Which of 13 crystals of space group P4/mmm that contain molybdenum has a maximum zone-centre phonon frequency without LO shift of 253 cm⁻¹, within 10 cm⁻¹? The maximum zone-centre phonon frequency without LO shift is calculated with MACE-MPA-0 in MACE 0.3.16, one candidate at a time. The table below gives the mean nearest-neighbour distance of every candidate, taken from earlier calculations.

| candidate | mean nearest-neighbour distance (Å) |
|---|---|
| MoTeO6 | 1.92 |
| Ta5CoMo4 | 2.76 |
| TiMoC2 | 2.17 |
| Ti2RuMo | 2.70 |
| Ba2MoGeO6 | 2.16 |
| CoRuMo2 | 2.66 |
| Nb5Mo3 | 2.78 |
| CoMoSi2 | 2.47 |
| FePt2Mo | 2.72 |
| Cr5Mo3 | 2.57 |
| ZrMoC2 | 2.26 |
| Fe2Mo2N | 2.09 |
| HfMoC2 | 2.25 |

For crystals of space group P4/mmm that contain molybdenum, earlier results suggest that a larger mean nearest-neighbour distance usually comes with a lower maximum zone-centre phonon frequency without LO shift, so the choice follows that trend. The calculation for CoRuMo2, the first candidate, gives a maximum zone-centre phonon frequency without LO shift of 184 cm⁻¹. Since the value falls short of the target, we turn to a crystal with a smaller mean nearest-neighbour distance, CoMoSi2 (2.47 Å). Its result is 318 cm⁻¹. Linear estimate from the last two results: the target should lie at a mean nearest-neighbour distance near 2.56 Å. The closest remaining candidate is Cr5Mo3, with 2.57 Å. Its result is 294 cm⁻¹. Taken together, the results so far and the rule that guided the search place the wanted crystal at a mean nearest-neighbour distance between 2.57 Å and 2.66 Å. None of the untried candidates falls in that range, so the search ends without a match. The closest result was that of Cr5Mo3, at 294 cm⁻¹.